Looking through crystals of space group C2/m that contain oxygen for a suitable band gap

The question here is which of 8 crystals of space group C2/m that contain oxygen has a band gap of 4.4 eV, within 0.1 eV. The band gap is calculated one candidate at a time with r2SCAN in GPAW 26.7.0. The crystal structures used here had been relaxed beforehand with a different method, PBE. The mean atomic mass of each candidate is already known and is listed in the table below.

```
candidate	mean atomic mass (u)
AlGaO3	29
InAu7O4	130
TlBiSeO	127
Sr2SnPbO6	60
InCu7O4	52
Al2O3	20
ZnAl4CdO8	30
Sr2ZrSnO6	48
```

Among crystals of space group C2/m that contain oxygen, the band gap has mostly been found to decrease as the mean atomic mass becomes higher in earlier results, so this helped decide which candidate to try next. The search starts with TlBiSeO, which gives 0.6 eV. The result lies below the target, so Sr2ZrSnO6 is tried next, as its mean atomic mass is lower (48 u). It gives 4.4 eV. The result is within the tolerance, which means this crystal is the answer, found after two runs.